## Sr2HfRuO6 (I4/m): reaching a set volume per atom by adjusting strain along [001] under uniaxial stress

The question for Sr2HfRuO6 (I4/m) is at which strain along [001] under uniaxial stress its volume per atom reaches 12.63 Å³, within 0.01 Å³. I am answering it with PBEsol calculations in VASP. My runs are restricted to -1.5, -0.75, 0, +0.75 and +1.5 %.

I started at 0 %, which gives 12.67 Å³. The value so far was too high. Since stretching a crystal usually gives it more volume, I moved to -1.5 %, on the side this points to, and obtained 12.58 Å³. Fitting a line to the last two runs puts the target at about -0.67 %, so I went to -0.75 % as the nearest setting. It gives 12.63 Å³. Since this is within the tolerance, no further runs were needed.